The question is at which biaxial strain in the (0001) plane the band gap of SiP2O7 (P6_3/m) reaches 5.871 eV, within 0.020 eV, and WC calculations in SIESTA are used to find it. The crystal structures were relaxed beforehand with PBEsol. The choice is restricted to -2, -1, 0, +1 and +2 %, since those are the only settings at which runs can be made.

The first run, at 0 %, gives 6.066 eV. The value is above the target. With only one run there is no way to know which direction helps, so a second calculation at +2 % follows and yields 5.882 eV. That is within the tolerance of the target, so the search stops here.